## Which of the sheets that contain scandium has the wanted interlayer binding energy

An interlayer binding energy of 0.2664 J/m², to within 0.0050 J/m², is wanted from among 9 sheets that contain scandium. The interlayer binding energy is worked out in VASP with PBE+D3(BJ), one crystal at a time. The layer spacing of every candidate is already known from earlier calculations. The values are these.

\begin{tabular}{lrr}
\hline
candidate & form & layer spacing (Å) \\
\hline
Sc2CdSe4 & parallel, Se over a deeper Se & 13.06 \\
ScGeSbSe4 & turned 180°, Se over Se & 13.38 \\
ScSbTeSe2 & parallel, Te over a deeper Se & 9.63 \\
ScSbTe3 & turned 180°, Te over a deeper Te & 10.20 \\
Sc2Te2Se & turned 180°, Te over Se & 10.35 \\
ScInTe2S & turned 180°, S over In & 9.61 \\
ScBiTeSe2 & turned 180°, Te over a deeper Se & 9.82 \\
ScGaS3 & parallel, S over a deeper S & 9.04 \\
ScSbTe2Se & turned 180°, Se over a deeper Te & 9.96 \\
\hline
\end{tabular}

Earlier results suggest a rule for sheets that contain scandium. Those with a larger layer spacing mostly show a lower interlayer binding energy, and the next candidate is picked accordingly. ScInTe2S is calculated first and gives 0.3518 J/m². That is too high, so next comes a crystal with a larger layer spacing: Sc2CdSe4, at 13.06 Å. It gives 0.2849 J/m². Since the value is too high, ScGeSbSe4 is chosen for its larger layer spacing of 13.38 Å. Its result is 0.2647 J/m². This is the crystal in question, and the search ends.